The question is at which strain along [001] under uniaxial stress the mean nearest-neighbour distance of SrTi2PbO6 (P4/mmm) reaches 2.121 Å, within 0.001 Å. Calculations with PBE in Quantum ESPRESSO 7.5 answer it. No settings other than -3, -2, -1 and 0 % were accessible to the calculations.

The first run, at 0 %, gives 2.134 Å. The value so far is too high. Since stretching a crystal usually moves its atoms apart, the next setting is -1 %, which gives 2.129 Å. A linear estimate from the last two runs puts the target near -2.6 %. The closest setting available is -3 %, which gives 2.116 Å. A straight line through the last two runs reaches the target at about -2.2 %. The nearest available setting, -2 %, gives 2.123 Å. The target of 2.121 Å lies between the results for the neighbouring settings -3 % and -2 %, yet neither comes within the tolerance. The closer is -2 %, with 2.123 Å, and a straight line between the two results reaches the target at about -2.3 %.

All runs are collected in the table below, in chronological order.

```
strain (%)  mean nearest-neighbour distance (Å)
0                                         2.134
-1                                        2.129
-3                                        2.116
-2                                        2.123
```